### Finding a crystal with the required formation energy among crystals that contain iridium

Problem: which of the 14 crystals that contain iridium has a formation energy of -0.401 eV/atom, to within 0.050 eV/atom? The formation energy is calculated with MACE-MPA-0 in MACE, one candidate at a time. The candidates and their mean nearest-neighbour distances, as found in earlier calculations, are given in the table.

```
candidate,mean nearest-neighbour distance (Å)
Ti3Al3CoIr2Ru3 (Imm2),2.60
Ti4Au3Ir (P4/mmm),2.75
Na4IrO4 (I4/m),2.10
CoPdIr2Si8 (Cmmm),2.38
AlInIr6 (P4/mmm),2.72
LiAlIr4O8 (F-43m),1.96
Mn6PtIr (P-6m2),2.49
Pt3IrSi4 (I4mm),2.42
CuIr (P3m1),2.60
Co2NiIr (P3m1),2.49
NiPdIr2Ge4 (Pm),2.46
PdPtIr2Si4 (Pm),2.42
Ti2Co5Ir (Amm2),2.51
Co2Ni4PtIrSi8 (Cm),2.32
```

In earlier results for crystals that contain iridium, the mean nearest-neighbour distance and formation energy mostly rise together, a larger mean nearest-neighbour distance going with a higher formation energy. This shapes the choice.

Starting with LiAlIr4O8, the calculated formation energy is -1.113 eV/atom. Since the value falls short of the target, we choose a larger mean nearest-neighbour distance: Co2Ni4PtIrSi8 (2.32 Å), which gives -0.558 eV/atom. Below target, so the next candidate has a larger mean nearest-neighbour distance. This is CoPdIr2Si8, at 2.38 Å, giving -0.418 eV/atom. That is close enough to the target, so this crystal is the answer.